## Determination of the biaxial strain in the (10-10) plane yielding a specified strain normal to the plane for Si (P6_3/mmc)

The question is at which biaxial strain in the (10-10) plane the strain normal to the plane of Si (P6_3/mmc) comes to -1.236 %, within 0.100 %. It was answered by calculations with r2SCAN using VASP. Only the values -3, -1.5, +1.5 and +3 % can be sampled in the calculations.

The first run, at +1.5 %, gave -0.630 %.

The result up to this point was too high. This, together with the fact that a crystal that is stretched in a plane usually gets thinner across it, led to +3 % being calculated next, and -1.198 % was obtained. With this, the target was reached to within the tolerance after two runs in total.